At which biaxial strain in the (100) plane does the volume per atom of CaTiSiO5 (C2/c) reach 11.37 Å³, within 0.04 Å³? We answer this with a series of LDA calculations in CP2K. Because the runs could be performed only at 0, +1.5, +3 and +4.5 %, the search for the wanted value is restricted to these settings.

We begin at 0 %, which yields 11.11 Å³. The value so far was too low. Because stretching a crystal usually gives it more volume, the next run used +3 %, which gave 11.66 Å³. A straight line through the last two runs reaches the target at about +1.4 %. The nearest available setting is +1.5 %, which gives 11.38 Å³. That is close enough to the target of 11.37 Å³, and the search is complete after three runs.